The question is at which pressure the lattice parameter a of TlCu2Te2 (I4/mmm) reaches 4.038 Å, to within 0.006 Å. Calculations with MACE at the MACE-MPA-0 level are used to answer it. Calculations are, however, available only at 0, 1, 2 and 3 GPa, so the answer must be drawn from these settings alone.

At 0 GPa, the calculation yields 4.084 Å.

It is known that pressure usually shortens the lattice parameters. As the result obtained so far is too high, the search moves accordingly to 1 GPa, where the value is 4.042 Å. This falls within the tolerance, and the search concludes after two runs.